# Target mean nearest-neighbour distance of SrLaGaO4 (I4mm): scan in biaxial strain in the (110) plane

At which biaxial strain in the (110) plane does SrLaGaO4 (I4mm) reach a mean nearest-neighbour distance of 2.0955 Å, within 0.0020 Å? This is determined by calculations with PBE+D3 in VASP. No runs are provided outside the set -1.5, -0.75, 0, +0.75 and +1.5 %.

At 0 %, the first calculation yields 2.1158 Å.

Value so far: too high. Physically, stretching a crystal usually moves its atoms apart. The search therefore moves to -1.5 %, with the result 2.0962 Å. The result matches 2.0955 Å within the tolerance. The search ends after two runs.